At which pressure does the lattice parameter b of BiSbTe3 (P2/m) come to 4.3370 Å, within 0.0020 Å? This is determined by calculations with SCAN+rVV10 in VASP. The available settings are limited to 0, 0.5, 1 and 1.5 GPa, and no runs are possible in between.

Starting at 0.5 GPa, the result is 4.3270 Å. Status: the value is too low. It is known that pressure usually shortens the lattice parameters. Setting 0 GPa lies on the side this indicates, and its result is 4.3374 Å. This is within tolerance of the target, and the search ends.